**Search over share of Si replaced by Sn for a set density in Si (diamond)**

Aim: find the share of Si replaced by Sn at which Si (diamond) has a density of 4.07 g/cm³, within 0.20 g/cm³. The runs use WC in SIESTA 5.4.2. Only 0, 37.5, 50, 75 and 100 % are on offer as run settings.

First run at 75 %: 5.11 g/cm³. Too high so far. A second run at 50 % is needed to see which way to move. Result: 4.46 g/cm³.

A straight line through the last two runs reaches the target at about 35 %. The nearest setting available is 37.5 %, which gives 4.06 g/cm³. This meets the target of 4.07 g/cm³ to within the tolerance, and the search ends.